At which biaxial strain in the (100) plane does the density of CaCuO2 (P4/mmm) come to 5.08 g/cm³, within 0.02 g/cm³? This question is answered here with PBEsol calculations in VASP. Only the settings -4.5, -3, -1.5 and 0 % were available for the runs.

Starting at -4.5 %, the calculation returns 5.20 g/cm³. Physics gives a clear hint here: stretching a crystal usually lowers its density. With the value too high, the next setting to try was -3 %, and it produced 5.09 g/cm³. Since this result lies within the tolerance, the search was complete after two runs.